### Tuning the band gap of LaAlO3 (R-3c) by strain along [1-100] under uniaxial stress

This entry determines, by LDA calculations in VASP 6.6.1, the strain along [1-100] under uniaxial stress at which LaAlO3 (R-3c) attains a band gap of 3.57 eV within 0.02 eV. The available settings are limited to 0, +0.8, +1.6 and +2.4 %. No other settings can be run.

Beginning with +1.6 %, I get 3.51 eV.

Too low. To find the direction I need a second point, and at 0 % I obtain 3.90 eV.

Since 0 % and +1.6 % bracket the target, I try +0.8 %, which lies between them, and get 3.57 eV.

This result lies close enough to 3.57 eV, and the search ends after three runs.